# Finding the pressure that gives ZrMn4Al8 (I4/mmm) a chosen mean nearest-neighbour distance

We seek the pressure at which ZrMn4Al8 (I4/mmm) has a mean nearest-neighbour distance of 2.5244 Å, to within 0.0020 Å. The answer comes from PBEsol calculations run in VASP. Runs can be carried out at 0, 2, 4, 6 and 8 GPa, and at no other setting.

The search begins at 0 GPa, which yields 2.5344 Å. So far the value is too high. The relevant fact is that pressure usually brings the atoms closer together. Accordingly, 4 GPa is tried next. Its result is 2.5147 Å. A linear estimate based on the two most recent runs gives about 2.0 GPa. The nearest setting available is 2 GPa, and the result there is 2.5244 Å. With this value the target is reached within the tolerance. The search is complete.